The Fermi velocity of SnGeSiC (Pmm2) depends on the pressure. Target: 8.7 ×10⁵ m/s, tolerance 0.1 ×10⁵ m/s. Each run is a PBE calculation in VASP. The calculations cover 0, 4, 8 and 16 GPa. No other settings are available.

We begin at 4 GPa and get 8.4 ×10⁵ m/s. That is too low. One run does not show which way to go, so a second run is made at 0 GPa. It gives 7.9 ×10⁵ m/s.

A linear estimate puts the target near 6.4 GPa. The run at 8 GPa, the nearest available, gives 8.7 ×10⁵ m/s. This falls within the tolerance, and the search is done.